The electron affinity of single layers: a search for a set value

Here we have 9 single layers. We want one whose electron affinity is 4.0 eV, give or take 0.1 eV. The runs use LDA in GPAW, one candidate at a time. The structures used here come from an earlier relaxation with PBE.

Earlier calculations give the band gap of each candidate. The table below lists them.

```
candidate    band gap (eV)
ZrHfTiS6               0.6
SiGeSn2S8              0.6
GeO                    1.9
Bi4Se3S3               0.7
BiSbI6                 2.3
WMoO4                  1.0
BiSbBr6                2.5
Si4Sn2As3P3            1.5
PbO                    2.4
```

Earlier results hold a useful hint for single layers. Those with a larger band gap tend to have a smaller electron affinity. So the band gap guides the search.

We start with Bi4Se3S3. The result is 5.6 eV. This lies above the target. So we move to a larger band gap. GeO has 1.9 eV and gives 3.8 eV. This lies below the target. So we move to a smaller band gap. Si4Sn2As3P3 has 1.5 eV and gives 4.0 eV. This crystal meets the target of 4.0 eV. The search ends after three runs.